The task is to find which of 9 crystals that contain barium has a band gap of 1.470 eV, within 0.090 eV. The band gap is calculated for one candidate at a time with WC in PySCF 2.15.1. Before these calculations, all structures had been relaxed with r2SCAN.

The known mean atomic mass of the candidates is as follows.

| candidate | structure | mean atomic mass (u) |
|---|---|---|
| BaSi2 | CdI2 type | 64.5 |
| BaP | P-6m2 | 84.2 |
| Ba2ZrSnO6 | Fm-3m | 58.1 |
| BaAg2SnS4 | I222 | 75.0 |
| BaTiO3 | Amm2 | 46.6 |
| BaSb | P-6m2 | 129.5 |
| BaAs | P-6m2 | 106.1 |
| Ba2TeS | R-3m | 108.6 |
| BaBi | P-6m2 | 173.2 |

In crystals that contain barium, the band gap is mostly smaller when the mean atomic mass is higher, as earlier results show. The search uses this trend to pick candidates.

1. For Ba2ZrSnO6, the first candidate, the result is 4.004 eV.
2. The result lies above the target. Next is Ba2TeS, whose mean atomic mass of 108.6 u is higher, and the calculation gives 1.453 eV.

This crystal meets the target of 1.470 eV, found after two runs.